The target is a band gap of 0.886 eV ± 0.010 eV for Ga3AsP2 (P3m1). The strain along [0001] under uniaxial stress is varied, and each setting is evaluated with PBEsol in GPAW. Only the settings 0, +0.75, +1.5 and +2.25 % can be used for the runs.

At 0 %, the first calculation yielded 1.095 eV. A value that was too high was obtained with the first run, which used an extreme setting. Settings on one side only are left to be tried. +1.5 % was run next and yielded 0.960 eV. A linear estimate from the last two results places the target near +2.32 %. The closest available setting is +2.25 %, which gave 0.882 eV. This is within the tolerance of the target, and the search was ended after three runs.